Finding a target mean nearest-neighbour distance among crystals that contain niobium

Among 14 crystals that contain niobium, one with a mean nearest-neighbour distance of 2.185 Å, within 0.030 Å, was sought. Each candidate was calculated in turn with PBE in Quantum ESPRESSO 7.5.

The table below gives the known mean atomic mass of each candidate.

| candidate | mean atomic mass (u) |
|---|---|
| TiNbB2 (Pmn2_1) | 40.60 |
| NbAlSi2O8 (I-4m2) | 25.34 |
| Ti2NbN3 (I4/mmm) | 38.44 |
| TiNbMo2 (Imm2) | 83.17 |
| YNbO4 (I4_1/a) | 40.97 |
| TiNbAlMo (F-43m) | 65.93 |
| TaNbP2 (P1) | 83.95 |
| NbW2Si6 (C222) | 69.90 |
| Nb3Sn (Pm-3n) | 99.36 |
| NbGaPb2O6 (P4/mmm) | 67.30 |
| TiNb (CsCl type) | 70.39 |
| NbMo3N4 (Pm-3m) | 54.60 |
| HfTi2NbO8 (Pmmm) | 41.26 |
| Sr2NbAgO6 (Fm-3m) | 47.20 |

For crystals that contain niobium, earlier results indicated that the mean nearest-neighbour distance is mostly larger where the mean atomic mass is higher. This was used to pick candidates. The first candidate was TiNb, with a mean nearest-neighbour distance of 2.828 Å. The result was above the target, and the next candidate was chosen with a lower mean atomic mass. This was Ti2NbN3 (38.44 u), which gave 2.113 Å. A straight line through the last two results put the target at a mean atomic mass of about 41.66 u. Of the crystals left, HfTi2NbO8 came nearest (41.26 u), and it gave 2.015 Å. Contrary to the rule of thumb, HfTi2NbO8 took the value further from the target. The mean atomic mass alone did not decide the outcome, and the search went on. Being too low, this pointed to a crystal with a higher mean atomic mass. The choice was NbMo3N4, with 54.60 u, and it gave 2.176 Å. The value was within the tolerance, so this crystal was taken as the result of the search.